Here is how I searched the 13 crystals of space group R-3m for one with a maximum atomic spin moment of 2.1 μB, to within 0.1 μB. Each maximum atomic spin moment was calculated separately with LDA in VASP.

The following table gives the mean nearest-neighbour distance of all the candidates, as found in earlier calculations.

| candidate | mean nearest-neighbour distance (Å) |
|---|---|
| Fe2CO | 1.966 |
| TaVS2 | 2.447 |
| MnCdTeSe | 2.654 |
| Nb4CrN5 | 2.133 |
| Li2FeNi3O8 | 1.873 |
| Er2Al3Cu | 2.786 |
| CoO | 2.046 |
| MnHgTeSe | 2.680 |
| Mn2Co4GeSb | 2.407 |
| Fe3Co | 2.387 |
| Fe2Ni3 | 2.367 |
| NaSmS2 | 2.774 |
| Mn2Co4SnSb | 2.521 |

In earlier results for crystals of space group R-3m, the ones with a larger mean nearest-neighbour distance mostly have a larger maximum atomic spin moment too, so I picked candidates with that in mind. The search began with NaSmS2, at 5.2 μB. This was too high, which called for a smaller mean nearest-neighbour distance. I chose CoO at 2.046 Å, and the result was 2.1 μB. That matches 2.1 μB, so this crystal is the one the search was after.